# Computational search for a given density in crystals that contain palladium

AM05 calculations in SIESTA are used to identify, among 16 crystals that contain palladium, a crystal whose density equals 12.829 g/cm³ within 0.300 g/cm³. One candidate is calculated at a time.

The candidates are listed below together with their known mean atomic masses.

```
candidate   structure  mean atomic mass (u)
Ag2PdGeO4       I-4m2                    57
PdGe             Pnma                    90
HgPd           P4/mmm                   154
Cs2PdF6         Fm-3m                    54
PdPtSi2        Pmn2_1                    89
ZrAlPd           Imma                    75
Pd2PtBi3         R-3c                   172
PdPtTe2Se2       P2/m                   119
InAuPd2         P-3m1                   131
Ag2PdPbO4       I-4m2                    74
AgPd             P3m1                   107
PdPtSiGe       P2_1/m                   101
Fe2Pd            Fmmm                    73
PdSi             Pnma                    67
InAuPd2        P4/mmm                   131
Pd2Pt           P-3m1                   136
```

Candidates are selected on the basis that, for crystals that contain palladium, earlier results mostly link a higher mean atomic mass with a higher density. Calculation of the first candidate, PdSi, gives 7.727 g/cm³. The value falls short of the target, so a candidate with a higher mean atomic mass is chosen. For InAuPd2 (P-3m1) (131 u), 12.989 g/cm³ is obtained. With this value, the target of 12.829 g/cm³ is reached, and this crystal was taken as the answer after two runs.